Suppose we need the minimum direct gap of ZrHfPb2O6 (P4/mmm) to be 2.480 eV, to within 0.004 eV. At which pressure does that happen? Calculations with PBE in Quantum ESPRESSO 7.5 can tell us. Before you choose, check which settings are available. The calculations exist only for 0, 4, 8 and 16 GPa.

To begin, a run at 4 GPa yields 2.440 eV. This value is below the target, and one point alone does not show the direction to move. A second run at 0 GPa gives 2.368 eV. Next, we draw a straight line through the last two points. It meets the target near 6.2 GPa, so we run at 8 GPa, the closest setting, and get 2.482 eV. Here the result matches the target of 2.480 eV within the tolerance, and the search ends.